**InSnBrO3 (Pmmm): finding the biaxial strain in the (001) plane that gives the wanted volume per atom**

We look for the biaxial strain in the (001) plane at which the volume per atom of InSnBrO3 (Pmmm) reaches 16.46 Å³, within 0.03 Å³, and answer this with PBEsol calculations in VASP. At present the workflow accepts just the settings 0, +0.8, +1.6 and +2.4 %.

The first run, at 0 %, gives 15.81 Å³. The current value is too low, and stretching a crystal usually gives it more volume. The next run therefore uses +1.6 % and returns 16.25 Å³. By a linear estimate, the target lies at about +2.36 %. The run at +2.4 %, the nearest available setting, gives 16.48 Å³. The result matches 16.46 Å³ within the tolerance, and the search stops after three runs.

The following table collects every run from the steps above in the order we carried them out.

| strain (%) | volume per atom (Å³) |
|---|---|
| 0 | 15.81 |
| 1.6 | 16.25 |
| 2.4 | 16.48 |